The question is which of 14 crystals of four elements has a minimum direct gap of 2.982 eV, within 0.100 eV. The minimum direct gap is calculated with PBEsol in GPAW, one candidate at a time. For each candidate the formation energy is already known from earlier calculations, and these values are collected in the following table.

| candidate | structure | formation energy (eV/atom) |
|---|---|---|
| LaAlBi2O6 | R3 | −2.13 |
| Nb2AgBiO6 | Pmm2 | −1.88 |
| MgZnCdO3 | Cm | −1.69 |
| Sr2TiI2N2 | I4/mmm | −1.47 |
| HfTiGe2O8 | Pmm2 | −2.33 |
| Bi3SbTe4Se2 | Cm | −0.23 |
| SrAlGeH | P3m1 | −0.54 |
| Y3Sc2InN6 | Cm | −1.55 |
| Na3AlSiSe | Ima2 | −0.39 |
| SrHf2SnO6 | Pmm2 | −2.94 |
| TiGe2SnO6 | R3m | −1.84 |
| Be2HgSeS2 | Imm2 | −0.70 |
| CaHfSO2 | P4/mmm | −2.68 |
| Si2GePbO8 | C2/m | −1.90 |

Earlier results for crystals of four elements show that those with a higher formation energy mostly have a smaller minimum direct gap, and this guides the choice of candidates.

The crystal Y3Sc2InN6 comes first, and its minimum direct gap turns out to be 0.939 eV. Since the result lies below the target, the next candidate should have a lower formation energy. The crystal SrHf2SnO6, with −2.94 eV/atom, gives 2.994 eV. This result lies within the tolerance, and the crystal is the one sought.